We search among 11 crystals of space group P-6m2 that contain bromine for one with an elastic constant C13 of 9.7 GPa within 1.0 GPa, computing one candidate at a time with PBEsol in VASP.

Earlier calculations give the formation energy for every candidate, as the following table shows.

| candidate | formation energy (eV/atom) |
|---|---|
| Rb2Mg2I3Br3 | −1.57 |
| RbTiPBr2 | −1.07 |
| Mg2PBr | −0.77 |
| K3IBr2 | −1.74 |
| Ca2BrCl3 | −2.20 |
| Ti2BrN | −1.02 |
| Ca2PBr | −1.40 |
| RbSr2AsBr2 | −1.62 |
| RbGe2AsBr2 | −0.60 |
| In3IBr2 | −0.62 |
| Zn2PBr | −0.11 |

Earlier results for crystals of space group P-6m2 that contain bromine show that those with a higher formation energy mostly have a higher elastic constant C13. This guides the choice of the next candidate.

1. Candidate one is RbSr2AsBr2, which yields 11.9 GPa.
2. This is too high, so we take a crystal with a lower formation energy next: K3IBr2, whose formation energy is −1.74 eV/atom. It gives 8.9 GPa.

The value meets the target of 9.7 GPa within the tolerance, so this crystal is the one we want.